Search over biaxial strain in the (001) plane for a given density in In5Sb2P3 (Cm)

Calculations with r2SCAN+rVV10 in VASP serve to determine the biaxial strain in the (001) plane at which In5Sb2P3 (Cm) reaches a density of 5.11 g/cm³, within 0.01 g/cm³. The accessible settings are limited to 0, +1.2, +2.4 and +3.6 %, and no intermediate values can be run.

A first run at +1.2 % yields 5.17 g/cm³. So far the result is too high, and stretching a crystal usually lowers its density. This points to +2.4 % as the next setting, which yields 5.11 g/cm³. That result lies within the tolerance, so the search stops here after two runs.